The aim is to find the biaxial strain in the (0001) plane at which the volume per atom of ZrTa3Nb4N8 (P3m1) equals 10.803 Å³ to within 0.020 Å³. Calculations were performed with PBE in VASP. Within this data set, the setting takes the values -1, -0.5, 0, +0.5 and +1 % only.

Starting at 0 %, the calculation gives 10.880 Å³.
The result is too high. The side of the next step is fixed by the fact that stretching a crystal usually gives it more volume, and the run at −1 % gave 10.719 Å³.
Drawing a straight line through the last two points places the target at about −0.48 %. The run at −0.5 %, the nearest available setting, gives 10.799 Å³.
The deviation from the target of 10.803 Å³ is within the tolerance, and the search ends after three runs.